**Determination of the share of Sc replaced by Y that gave Sc2InN3 (Pmmm) the wanted transverse speed of sound**

The objective was a transverse speed of sound of 4.467 km/s (tolerance 0.030 km/s) for Sc2InN3 (Pmmm), adjusted through the share of Sc replaced by Y. Runs were done in MACE with MACE-MPA-0. Runs were restricted to 25, 50, 75 and 100 %.

The search started at 50 %, which gave 4.360 km/s. The first value was below the target. A probe at 25 % was made next and yielded 4.448 km/s. That value lay within the tolerance, and the search was closed.